This experiment searches 11 point defects in crystals that contain germanium for a substitution energy of 3.89 eV, with a tolerance of 0.20 eV. The substitution energy of each candidate is obtained separately with HSE06 in the unnamed plane-wave code. The candidates and their change in volume per atom, as obtained in earlier calculations, are set out below.

\begin{tabular}{lrrr}
\hline
candidate & crystal structure & defect & change in volume (\%) \\
\hline
Ni2Ge & P6\_3/mmc & Pt-doped, cell of 36 atoms & 1.393 \\
Cu3Ge & P6\_3/mmc & Li-doped, cell of 24 atoms & 0.102 \\
BaGeB2O6 & R-3 & N-doped, cell of 40 atoms & 0.634 \\
CdGeP2 & I-42d & Cl-doped, cell of 32 atoms & 1.925 \\
CaAu2Ge2 & I4/mmm & Sb-doped, cell of 25 atoms & 2.270 \\
Cu2GeS3 & Imm2 & Cd-doped, cell of 30 atoms & 3.209 \\
BaMg2Ge2 & I4/mmm & Li-doped, cell of 25 atoms & -0.505 \\
Ti4Co7Ge6 & Im-3m & Si-doped, cell of 34 atoms & -0.511 \\
ZnGeAs2 & I-42d & Pb-doped, cell of 40 atoms & 1.658 \\
ZnGeO3 & Pnma & S-doped, cell of 40 atoms & 3.722 \\
La2MgGeO6 & R-3 & Si-doped, cell of 40 atoms & -1.446 \\
\hline
\end{tabular}

The choice is guided by earlier results for point defects in crystals that contain germanium: in most of them, a larger change in volume per atom is accompanied by a higher substitution energy.

The search starts with Pt-doped Ni2Ge, which gives -0.19 eV. Too low. Moving to a larger change in volume per atom, the search takes S-doped ZnGeO3, whose change in volume per atom is 3.722 %, and obtains 3.87 eV. This crystal meets the target of 3.89 eV, which concludes the search after two runs.